Using PET-OMAD-S in UPET, we search for the share of P replaced by As at which the mean nearest-neighbour distance of AlP (zinc blende) comes to 2.382 Å, allowing a deviation of 0.004 Å. The calculations cover only the settings 0, 25, 50, 75 and 100 %.

At 100 %, the starting point, the calculation yields 2.459 Å. With the first run at the outermost setting and its value too high, all remaining settings lie on a single side. The calculation therefore continues with 75 %, which yields 2.414 Å. From a linear estimate through the last two points, the target lies at about 57 %. At 50 %, the closest available setting, the calculation gives 2.399 Å. A straight line through the last two runs reaches the target at about 22 %. The nearest available setting is 25 %, and it gives 2.384 Å. This meets the target 2.382 Å within the tolerance and ends the search after four runs.